### Substitution energy across tin-doped crystals that contain selenium

Which of 12 tin-doped crystals that contain selenium has a substitution energy of 1.0 eV, within 0.1 eV? Candidates are calculated one at a time with rev-vdW-DF2 in VASP.

The table below collects the change in volume per atom of each candidate, known from previous calculations.

```
candidate    crystal structure                                                              defect  change in volume (%)
Mg2Al2Se5                P-3m1                                          Sn-doped, cell of 36 atoms                 2.082
GeSb2Te2Se2                R3m                                          Sn-doped, cell of 28 atoms                −0.513
TiSe2                CdI2 type                                          Sn-doped, cell of 27 atoms                 3.249
Sb4Te3Se3                  P-1                                          Sn-doped, cell of 30 atoms                −0.310
ZrTiTeSe3                   Pm                                          Sn-doped, cell of 24 atoms                 3.039
GaSe                     P-6m2                                          Sn-doped, cell of 32 atoms                 1.641
WMoTe2SeS                   Cm                                          Sn-doped, cell of 24 atoms                 2.309
ScAlSe3                   P3m1                                          Sn-doped, cell of 35 atoms                 2.060
GeBi4Se7                 P-3m1                                          Sn-doped, cell of 36 atoms                −0.785
Ge2SeS                  Pmn2_1                                          Sn-doped, cell of 32 atoms                 1.166
VSbSe4                   P-6m2  Sn-doped, +2% biaxial strain in the (0001) plane, cell of 24 atoms                 0.618
Bi4As2Se3                P-3m1                                          Sn-doped, cell of 36 atoms                 0.198
```

Previous data on tin-doped crystals that contain selenium link a larger change in volume per atom to a higher substitution energy in most cases, and that steers which candidate comes next.

For Sn-doped Sb4Te3Se3, the first candidate, the calculated substitution energy is −0.2 eV.

The result lies below the target, so the search moves to a larger change in volume per atom. Sn-doped VSbSe4, at 0.618 %, gives 2.2 eV.

The two most recent results, joined by a straight line, point to a change in volume per atom of roughly 0.154 %. Sn-doped Bi4As2Se3, with 0.198 %, is the nearest remaining candidate, and its calculation gave 1.0 eV.

This is the crystal we were looking for, so the search stops here.